Selecting from crystals that contain vanadium by target density

Target: a density of 4.7 g/cm³, within 0.1 g/cm³, among 11 crystals that contain vanadium. Each candidate is calculated in turn using LDA+U in SIESTA. The mean atomic mass of each candidate is already known and is listed below.

| candidate | mean atomic mass (u) |
|---|---|
| VZnF5 (C2/c) | 30.2 |
| ScVO4 (I4_1/a) | 26.6 |
| BiVO4 (I4_1/a) | 54.0 |
| BiVO4 (I4_1/amd) | 54.0 |
| LiV4BiO12 (P-1) | 34.0 |
| TaVO5 (I4mm) | 44.6 |
| V2Mn2O7 (C2/m) | 29.4 |
| MgVSbO6 (Cm) | 32.6 |
| YScV2O8 (I-4) | 30.3 |
| MgNbVO6 (Cm) | 29.3 |
| NbVBi2O8 (I-4m2) | 57.5 |

The choice is guided by earlier results for crystals that contain vanadium: where the mean atomic mass is higher, the density is mostly higher too. Candidate one is ScVO4: 4.4 g/cm³. As the value is below the target, VZnF5 is chosen next for its higher mean atomic mass of 30.2 u. It yields 4.2 g/cm³. Against the rule of thumb, VZnF5 lands further from the target. The mean atomic mass alone does not decide the outcome, and the search goes on. As the value is below the target, LiV4BiO12 is chosen next for its higher mean atomic mass of 34.0 u. It yields 5.0 g/cm³. A linear estimate from the last two results places the target near a mean atomic mass of 32.6 u. The closest remaining candidate is MgVSbO6, at 32.6 u, which gives 4.7 g/cm³. The result is close enough to the target, and the search among crystals stops here.